The aim is to identify one of 9 crystals of space group Fd-3m with a band gap of 2.3 eV, accurate to 0.2 eV, and GLLB-SC calculations in GPAW are carried out candidate by candidate. Before these calculations, all structures were relaxed using r2SCAN.

Each candidate's mean atomic mass, known from the outset, is collected in the table that follows.

```
candidate,mean atomic mass (u)
SnO2,50.24
SiO2,20.03
Hf3N4,84.50
TaAgO3,67.36
Y2Hf2O7,58.80
GeO2,34.88
Ge3N4,39.13
SnS2,60.94
CsGaO2,58.66
```

Earlier results for crystals of space group Fd-3m show that those with a higher mean atomic mass mostly have a smaller band gap, and this trend guided the choice of candidates.

Beginning with SnO2, one obtains a band gap of 4.6 eV.

Too high a result leads next to TaAgO3, whose mean atomic mass of 67.36 u is higher, and the calculation gives 2.6 eV.

The value lies above the target, which points to a candidate whose mean atomic mass is higher. For Hf3N4, with 84.50 u, the result is 2.4 eV.

This crystal is therefore the one that was sought, and the search ended there.